Locating a prescribed maximum zone-centre phonon frequency without LO shift among crystals of space group P2/m

The task is to identify, among 12 crystals of space group P2/m, one with a maximum zone-centre phonon frequency without LO shift of 149.26 cm⁻¹ within 6.00 cm⁻¹. Calculations with rVV10 in the unnamed plane-wave code are carried out for one candidate at a time.

Earlier calculations give the following values of the bulk modulus for the candidates.

| candidate | bulk modulus (GPa) |
|---|---|
| As4Te4SeS | 38 |
| BiSbTe3 | 34 |
| PtWTe4 | 45 |
| TiPtSe4 | 41 |
| HfPtSe4 | 38 |
| PtSnS4 | 45 |
| Bi4Te4SeS | 34 |
| ZrPdS4 | 40 |
| TiPdS4 | 43 |
| TiGeSe4 | 38 |
| ZrSnS4 | 37 |
| HfPdTe4 | 37 |

The choice among the candidates draws on earlier results for crystals of space group P2/m, in which those with a higher bulk modulus mostly also have a higher maximum zone-centre phonon frequency without LO shift.

The search started from TiPdS4, for which the calculated maximum zone-centre phonon frequency without LO shift is 317.73 cm⁻¹.

The result lies above the target. Accordingly, BiSbTe3 was selected, whose bulk modulus of 34 GPa is lower. Its calculation yielded 146.04 cm⁻¹.

As this agrees with the target of 149.26 cm⁻¹, the crystal in question is the one sought, found after two runs.